Which strain along [111] under uniaxial stress gives BP (zinc blende) the wanted volume per atom

Runs with PBEsol in Quantum ESPRESSO are used to locate the strain along [111] under uniaxial stress at which the volume per atom of BP (zinc blende) equals 11.435 Å³, within 0.010 Å³. The calculations can be done at -3, -2, -1 and 0 % and at no other settings.

At 0 % the first run gives 11.527 Å³. So far the value is too high. The next run uses -2 %, chosen because stretching a crystal usually gives it more volume. It gives 11.342 Å³. A linear estimate gives about -1.0 %. Run at -1 %, nearest possible: 11.434 Å³. The target was 11.435 Å³, and this result is within tolerance. Done.